Crystal selection by shear modulus among crystals that contain vanadium

This search determines which of 11 crystals that contain vanadium reaches a shear modulus of 52.55 GPa within 8.00 GPa. The shear modulus is obtained with r2SCAN in the unnamed code, for one candidate per run.

Values of formation energy for all candidates are available from earlier calculations and are given in the table.

```json
[
  {"candidate": "Nb2V2Si4As3P (I4mm)", "formation energy (eV/atom)": -0.55},
  {"candidate": "V3Si (Pm-3n)", "formation energy (eV/atom)": -0.51},
  {"candidate": "V3Ni (Pm-3n)", "formation energy (eV/atom)": -0.17},
  {"candidate": "TaVC2 (P-3m1)", "formation energy (eV/atom)": -0.33},
  {"candidate": "Ta3VN4 (P-6m2)", "formation energy (eV/atom)": -1.30},
  {"candidate": "V2WCN2 (P3m1)", "formation energy (eV/atom)": -0.87},
  {"candidate": "VRuSi (half-Heusler)", "formation energy (eV/atom)": -0.31},
  {"candidate": "ZrVMo2 (P2/m)", "formation energy (eV/atom)": 0.09},
  {"candidate": "NbV5Ni2 (P-4m2)", "formation energy (eV/atom)": -0.12},
  {"candidate": "ZrVN (P4/nmm)", "formation energy (eV/atom)": -1.36},
  {"candidate": "VNi2 (Immm)", "formation energy (eV/atom)": -0.23}
]
```

In earlier results for crystals that contain vanadium, crystals with a higher formation energy mostly had a lower shear modulus, and this is used to direct the search.

1. For TaVC2, the first crystal calculated, the shear modulus comes out as 185.30 GPa.
2. To lower the result, ZrVMo2 is chosen, whose formation energy is higher (0.09 eV/atom). Its value is 47.69 GPa.

This is the crystal that was looked for. No further candidates are examined.